We ask at which strain along [010] under uniaxial stress the band gap of GeSnO4 (Cmmm) reaches 0.824 eV, within 0.008 eV. PBEsol calculations in VASP answer this. Calculations are available only at -1.2, 0, +1.2 and +2.4 %.

At 0 %, the result is 0.929 eV. The result is too high. To find the direction, we run at −1.2 % and obtain 0.987 eV.

The last two runs suggest, by a straight line, about +2.2 %. The closest setting we can use is +2.4 %. It yields 0.821 eV. The target is reached within the tolerance. In total, three runs were made.